YScIn2N4 (Pmmm): mean nearest-neighbour distance against strain along [001] under uniaxial stress

We seek the strain along [001] under uniaxial stress at which YScIn2N4 (Pmmm) has a mean nearest-neighbour distance of 2.307 Å, to within 0.001 Å. The mean nearest-neighbour distance is calculated with PET-MAD-S 1.6 using UPET. Consider only 0, +1, +2 and +3 %, since runs at any other setting are not possible here.

At +2 %, the calculation yields 2.317 Å. The current result is too high. It is known that stretching a crystal usually moves its atoms apart. The search therefore moves to 0 %, which gives 2.307 Å. This lies within the tolerance, and the search ends.